We want the pressure at which PbTiO3 (cubic perovskite) has a band gap of 1.507 eV, give or take 0.006 eV. The runs below use PBEsol in SIESTA. The choice is limited to 0, 4, 8, 12 and 16 GPa, so any answer has to be one of those.

I started at 0 GPa, which gives 1.567 eV.

Too high on the first try, and that try was already at one end of the range. So the remaining candidates all lie on one side, and the next run uses 4 GPa, giving 1.537 eV.

Fitting a straight line to the last two runs suggests 8.0 GPa. The closest setting on offer is 8 GPa, and the result is 1.505 eV.

The result is within the tolerance around the target, which ends the search after three runs.